This entry searches 13 crystals of space group R3m that contain carbon for a bulk modulus of 56.4 GPa within 7.0 GPa, calculating one candidate at a time by PET-OMAD-S in UPET.

The formation energy of each candidate is known from earlier calculations and is listed below.

| candidate | formation energy (eV/atom) |
|---|---|
| ZrSiC2 | 0.045 |
| Ge2Pb5C3 | 1.095 |
| Si7SnC8 | -0.067 |
| ZnGeSeC | 0.188 |
| NbSiC2 | 0.106 |
| HfTi4CN4 | -1.762 |
| Zr2Ta2SiC3 | -0.760 |
| Si4Ge4SnC | 0.274 |
| Hf6NbC4N3 | -1.328 |
| Si7GeC8 | -0.185 |
| Zr3VC2N2 | -1.274 |
| Ga2CS | -0.069 |
| TiTa2NbC4 | -0.767 |

For crystals of space group R3m that contain carbon, earlier results show that a lower bulk modulus mostly comes with a higher formation energy. This guides my choice among the candidates. A first calculation, for Ga2CS, gives a bulk modulus of 91.2 GPa. That is too high, so I turn to a crystal with a higher formation energy: Si4Ge4SnC, whose formation energy is 0.274 eV/atom. It gives 77.8 GPa. The linear estimate through the last two points is a formation energy of 0.822 eV/atom. The nearest candidate still open is Ge2Pb5C3, with 1.095 eV/atom. The result is 55.9 GPa. This crystal fits 56.4 GPa, and it ends the search after three runs.